# Search of crystals of three elements for a specified value of shear modulus

This section describes a search among 12 crystals of three elements for one whose shear modulus equals 29.8 GPa, within 3.0 GPa. Each candidate is calculated individually with PBEsol in VASP. The table below lists the previously calculated mean nearest-neighbour distance for each of the candidates.

| candidate | structure | mean nearest-neighbour distance (Å) |
|---|---|---|
| MgSiO3 | Imm2 | 1.8146 |
| Mg3CdO4 | Amm2 | 1.9895 |
| BaICl | P4/nmm | 3.2319 |
| YAgSe2 | P3m1 | 2.6425 |
| TiNiGe | half-Heusler | 2.4213 |
| Mg6Sb3As | R-3m | 2.7319 |
| Sr3V2O8 | R-3m | 1.8828 |
| SiSn6O8 | F-43m | 1.9478 |
| HfInPd2 | Heusler | 2.8139 |
| LiPN2 | I-42d | 1.7527 |
| Al3RhRu2 | P-3m1 | 2.5715 |
| CdAg2Au | P-3m1 | 2.8867 |

Previous calculations on crystals of three elements show a tendency for the shear modulus to be lower when the mean nearest-neighbour distance is larger. This tendency informs the choice of the next candidate.

The search begins with Sr3V2O8. Its shear modulus is calculated to be 36.8 GPa. As the result is too high, a candidate with a larger mean nearest-neighbour distance is taken next. For Mg3CdO4 (1.9895 Å), the calculation gives 30.0 GPa. This is the crystal that was sought, and the search concludes here.